Finding the biaxial strain in the (110) plane that gives Y2Mn2O7 (Fd-3m) a target mean nearest-neighbour distance

The aim is to find the biaxial strain in the (110) plane at which Y2Mn2O7 (Fd-3m) has a mean nearest-neighbour distance of 2.0202 Å (tolerance 0.0010 Å). Calculations were run with SevenNet-0 in SevenNet. The available settings are limited to -1, 0, +1 and +2 %.

Run 1 is at 0 % and gives 2.0120 Å. It is known that stretching a crystal usually moves its atoms apart. As the value at this point was too low, +1 % was chosen next and returned 2.0173 Å. On a straight-line estimate the target falls at about +1.5 %, so the next run is at the nearest setting, +2 %. It gives 2.0228 Å. The search ends without a match. The target of 2.0202 Å lies between the results for +1 % and +2 %, which are neighbours among the available settings, yet both are outside the tolerance. +2 % comes closest with 2.0228 Å. Interpolating linearly gives roughly +1.5 %.